The strain along [111] under uniaxial stress that gives TaCo3 (Cu3Au type) a chosen uniaxial stress

At which strain along [111] under uniaxial stress does the uniaxial stress of TaCo3 (Cu3Au type) come to -4.77 GPa, within 0.90 GPa? Calculations with EAM in LAMMPS 22 Jul 2025 answer this. Only the settings -3, -1.5, +1.5 and +3 % are available for this search.

The search begins at +1.5 %, which yields 4.40 GPa.

The value so far is too high. Since more stretching needs more tensile stress, the search moves to -1.5 %, which gives -4.44 GPa. This result is close enough to -4.77 GPa, and the search ends after two runs.